Here we search among crystals. There are 10 crystals that contain germanium to choose from. We want a volume per atom of 24.7 Å³ (within 0.6 Å³). Each calculation uses SevenNet with SevenNet-0 and covers one candidate.

Each candidate's mean atomic mass is known in advance. The table gives it:

| candidate | structure | mean atomic mass (u) |
|---|---|---|
| Y2HfGeO7 | Cm | 49 |
| PtGe | NiAs type | 134 |
| Si3GeO8 | Cm | 24 |
| HfSi2GeO8 | Immm | 36 |
| Si6Ge3Sn2C | Cm | 53 |
| Si5Ge3PbC3 | Cm | 50 |
| Si7GeSn4 | Cm | 62 |
| SiGe2Sn | P-4m2 | 73 |
| Si8Ge5C | R3m | 43 |
| BaZr2GeO6 | Pmm2 | 49 |

Among crystals that contain germanium, a higher mean atomic mass mostly goes with a larger volume per atom. This guides our choice.

The first candidate is Si6Ge3Sn2C. Its volume per atom comes out at 20.9 Å³.

Since the value is too low, a crystal with a higher mean atomic mass is chosen next. This is SiGe2Sn, with 73 u, and it gives 25.4 Å³.

From a straight line through the last two results, we expect the target near a mean atomic mass of 70 u. Among those left, Si7GeSn4 is nearest, with 62 u. There we get 24.9 Å³.

This crystal meets the target, 24.7 Å³, and we stop after three runs.